Among 11 crystals of space group P3m1, we look for a mean nearest-neighbour distance of 2.31 Å within 0.02 Å. Candidates are run one after another, with MS2 in VASP 6.6.1.

Known values of the mean atomic mass for the candidates:

```
candidate,mean atomic mass (u)
YAlO3,32.78
HfNbWC3,81.88
Cd5HgTe3S3,103.47
TaNbWC3,82.29
AlGaSbAs,73.35
AlInP2,50.94
SiGe6Sn5,88.12
GaAlP2,39.66
LaYO3,55.16
BaTiSe3,84.42
HfTaNbN3,82.39
```

Among crystals of space group P3m1, mean atomic mass and mean nearest-neighbour distance mostly rise together: a higher mean atomic mass tends to mean a larger mean nearest-neighbour distance. This guides our choice.

1. The search begins with AlGaSbAs. The result is 2.50 Å.
2. The value is above the target. We move to a lower mean atomic mass and try LaYO3 (55.16 u), which gives 2.32 Å.

That matches 2.31 Å. The search ends after two runs.